Among 12 crystals of space group R3, one with a transverse speed of sound of 2.638 km/s within 0.070 km/s is sought. Candidates are calculated one after the other with MACE-MPA-0 using MACE 0.3.16.

The table below gives the mean atomic mass of the candidates, known before the search begins.

```
candidate      mean atomic mass (u)
Nb3CoAgMo3                     91.7
Li4TaNb2BiO12                  39.8
ZnCdGePbO6                     55.4
Hf2InCuO6                      63.1
MgHfAl2O6                      35.3
Zr3Si3N8                       33.6
Mg2ZrHfO6                      41.4
NiPbBi2O6                      78.0
Al8AsP7                        31.7
LaRuBi2O6                      75.4
NiSnBi2O6                      69.1
ZnCuSn2O6                      46.2
```

As earlier results for crystals of space group R3 show, those with a higher mean atomic mass mostly have a lower transverse speed of sound, and this relationship informs the order in which candidates are examined.

The calculation for Zr3Si3N8, taken first, gives 3.742 km/s. This value is too high, so a crystal with a higher mean atomic mass is considered next: Hf2InCuO6, whose mean atomic mass is 63.1 u. It gives 2.456 km/s. The straight line defined by the last two results reaches the target at a mean atomic mass of approximately 58.9 u. The next calculation is therefore made for ZnCdGePbO6, whose mean atomic mass of 55.4 u is closest, and gives 2.284 km/s. This departs from the rule of thumb: the result for ZnCdGePbO6 lies further from the target, so factors other than the mean atomic mass must also play a part. To raise the result, a candidate with a lower mean atomic mass is selected, namely ZnCuSn2O6 (46.2 u). It yields 2.702 km/s. The result matches the target of 2.638 km/s within the tolerance, so this crystal is identified as the one sought.